Finding the biaxial strain in its plane at which ZrHfS4 (single layer) reaches a chosen band gap

Using VASP with LDA, several runs were made to find the biaxial strain in its plane at which ZrHfS4 (single layer) has a band gap of 1.015 eV, allowing a difference of 0.020 eV. Calculations can only be carried out at the following settings: -2, -1, 0, +1 and +2 %.

At +2 %, the first calculation gives 1.205 eV.

Since the first result was too high and it came from the setting at the very end of the range, the search had to move in the only direction left. This led to 0 %, which gave 0.966 eV.

With the target between the results for 0 % and +2 %, the setting +1 % is tried next. It gives 1.090 eV.

No setting gives a result within the tolerance. The settings 0 % and +1 % are next to each other, and the target of 1.015 eV falls between their results. Of the two, 0 % comes closest with 0.966 eV, and a linear interpolation places the target at roughly +0.4 %.